Which of 8 phosphorus-doped crystals that contain oxygen has a gap between filled and empty levels of 2.19 eV, within 0.10 eV? The gap between filled and empty levels is calculated for one candidate at a time with PBEsol in VASP.

Listed below is the distance to the site's neighbours for each candidate, as found in earlier calculations.

```
candidate  crystal structure                     defect  mean distance to neighbours (Å)
HfSO                   P2_13  P-doped, cell of 24 atoms                             2.91
BAsO4                    I-4  P-doped, cell of 30 atoms                             1.54
Ca3GeO                  Imma  P-doped, cell of 30 atoms                             3.31
Na3SbO4                P-43n  P-doped, cell of 32 atoms                             1.57
NaNO3                   R-3c  P-doped, cell of 30 atoms                             1.49
Li3TaO4                 C2/c  P-doped, cell of 32 atoms                             2.39
ScAlCO                  R-3m  P-doped, cell of 32 atoms                             2.25
LaScTa2O8                 Cm  P-doped, cell of 24 atoms                             2.53
```

In earlier results for phosphorus-doped crystals that contain oxygen, those with a larger distance to the site's neighbours were mostly the ones with a smaller gap between filled and empty levels. This is used to pick the next candidate.

For P-doped ScAlCO, the first candidate, the result is 0.00 eV.

With the value below the target, P-doped NaNO3 is tried next for its smaller distance to the site's neighbours of 1.49 Å. The result is 2.98 eV.

From a linear estimate through the last two results, the target lies near a distance to the site's neighbours of 1.69 Å. The closest remaining candidate is P-doped Na3SbO4, at 1.57 Å, which gives 2.17 eV.

This is the crystal that was looked for, and the search ends here.